Which of 10 crystals that contain zinc has a minimum direct gap of 2.92 eV, give or take 0.09 eV? To answer this, we calculate the minimum direct gap of one candidate after another, using MGGAC in VASP 6.6.1. All calculations start from structures that were relaxed with HSE06 in a previous step.

To guide the choice, the table below lists the mean atomic mass of each candidate, which is already known.

```json
[
  {"candidate": "ZnGeO3", "structure": "R-3", "mean atomic mass (u)": 37.2},
  {"candidate": "MgZn3Cd2S6", "structure": "P31m", "mean atomic mass (u)": 53.1},
  {"candidate": "InGaZnO4", "structure": "R3m", "mean atomic mass (u)": 44.8},
  {"candidate": "ZnS", "structure": "P6_3mc", "mean atomic mass (u)": 48.7},
  {"candidate": "ZnGeS3", "structure": "R-3", "mean atomic mass (u)": 46.8},
  {"candidate": "ZnGeSe3", "structure": "R-3", "mean atomic mass (u)": 75.0},
  {"candidate": "V2Zn2O7", "structure": "C2/m", "mean atomic mass (u)": 31.3},
  {"candidate": "ZnAg2SiTe4", "structure": "I-4", "mean atomic mass (u)": 102.5},
  {"candidate": "ZnAg2GeSe2S2", "structure": "Fmm2", "mean atomic mass (u)": 72.0},
  {"candidate": "ZnSnP2", "structure": "I-42d", "mean atomic mass (u)": 61.5}
]
```

We can guide the search with a trend seen in earlier results for crystals that contain zinc: where the mean atomic mass is higher, the minimum direct gap is mostly smaller.

The calculation for ZnAg2GeSe2S2, our first candidate, yields 1.04 eV. That falls short of the target, so we move to ZnGeO3, which has a lower mean atomic mass of 37.2 u. The calculation gives 3.74 eV. A straight line through the last two results puts the target at a mean atomic mass of about 47.8 u. Nearest remaining: ZnS (48.7 u), which gives 3.27 eV. From the last two results, a linear estimate gives a mean atomic mass of roughly 57.3 u. Among the candidates left, MgZn3Cd2S6 is nearest with 53.1 u. The result is 2.91 eV. This matches the target of 2.92 eV, so the search stops after four runs.